### Density across crystals of three elements: locating a wanted value

We look for a crystal among 14 crystals of three elements with a density of 5.8 g/cm³, to within 0.3 g/cm³. Each candidate is calculated separately, using PBE in VASP. The table below lists the mean atomic mass of each candidate, which is already known.

| candidate | structure | mean atomic mass (u) |
|---|---|---|
| NbAsO4 | Pmn2_1 | 38.6 |
| Al2GaN3 | Cm | 27.6 |
| InB6Sb7 | R3m | 73.7 |
| GaInO3 | R3c | 46.5 |
| ZnHgSe2 | P6_3mc | 106.0 |
| CePrH6 | P4/mmm | 35.9 |
| Mg3SnO4 | Cmmm | 32.0 |
| Fe2CoAu | P4/mmm | 91.9 |
| Nb4CoSi | P4/mcc | 76.4 |
| KNa2Cl3 | Immm | 31.9 |
| Ca3SiGe5 | R3 | 56.8 |
| Al5GaN6 | Cm | 24.1 |
| Pd8PI | P-4 | 100.9 |
| ZnFe5O8 | F-43m | 33.8 |

To choose the next candidate, the workflow relies on earlier results for crystals of three elements: in these, a higher mean atomic mass mostly comes with a higher density.

1. For the first candidate, Pd8PI, the calculation gives 10.1 g/cm³.
2. Since the value is too high, we pick Ca3SiGe5, whose mean atomic mass is lower at 56.8 u. The calculation gives 4.0 g/cm³.
3. Fitting a straight line to the last two results places the target at a mean atomic mass of about 69.8 u. InB6Sb7, at 73.7 u, is the closest of those left, and its result is 5.8 g/cm³.

Its result is within the tolerance, so the search stops here with this crystal as the answer.